**Picking a crystal with a set ionisation energy from films with (110) faces**

Which of these 11 films with (110) faces has an ionisation energy of 8.18 eV, give or take 0.10 eV? One candidate at a time, r2SCAN+rVV10 calculations in VASP 6.6.1 answer that. All calculations start from structures already relaxed with PBEsol. Earlier calculations give the band gap of every candidate, listed below.

<table>
<tr><th>candidate</th><th>crystal structure</th><th>film</th><th>band gap (eV)</th></tr>
<tr><td>In5As2P3(110)</td><td>–</td><td>10 Å, As at the surface</td><td>1.14</td></tr>
<tr><td>TiO2(110)</td><td>rutile</td><td>13.0 Å</td><td>2.47</td></tr>
<tr><td>GaAs(110)</td><td>–</td><td>10 Å, As at the surface</td><td>1.01</td></tr>
<tr><td>ScPO4(110)</td><td>I4_1/amd</td><td>7.0 Å</td><td>4.72</td></tr>
<tr><td>Sn4PbSe5(110)</td><td>I4/mmm</td><td>12.0 Å</td><td>0.61</td></tr>
<tr><td>PbS(110)</td><td>rock salt</td><td>12.5 Å</td><td>1.31</td></tr>
<tr><td>ReMoTe2S2(110)</td><td>Imm2</td><td>10.0 Å</td><td>0.20</td></tr>
<tr><td>Cd2SeS(110)</td><td>P4/mmm</td><td>5.5 Å</td><td>1.08</td></tr>
<tr><td>InSb(110)</td><td>zinc blende</td><td>9.2 Å</td><td>0.97</td></tr>
<tr><td>SnSe2(110)</td><td>I-42d</td><td>10.2 Å</td><td>1.42</td></tr>
<tr><td>AgCl(110)</td><td>rock salt</td><td>21.2 Å</td><td>1.34</td></tr>
</table>

Among films with (110) faces, a larger band gap mostly goes with a higher ionisation energy, at least in earlier results. That is a useful guide here. The first candidate is Sn4PbSe5(110), and its ionisation energy comes out as 4.12 eV. With the last result too low, ScPO4(110) follows (band gap 4.72 eV, which is larger), and it gives 8.19 eV. With that, the search is over, since this crystal meets the target within tolerance.